Using MEAM in LAMMPS 22 Jul 2025, we look for the strain along [110] under uniaxial stress that brings the density of VPt3 (I4/mmm) to 18.416 g/cm³, within 0.009 g/cm³. What we have to work with is a fixed set of settings, namely -3, -2, -1 and 0 %.

Beginning at -1 %, the result is 18.288 g/cm³. The value so far is too low, and since stretching a crystal usually lowers its density, the next setting to try is -2 %, which gives 18.347 g/cm³. Following a straight line through the last two results lands us near -3.2 %. Running at the closest setting, -3 %, we get 18.412 g/cm³. So we have hit the target of 18.416 g/cm³ within the tolerance, and it took three runs in total.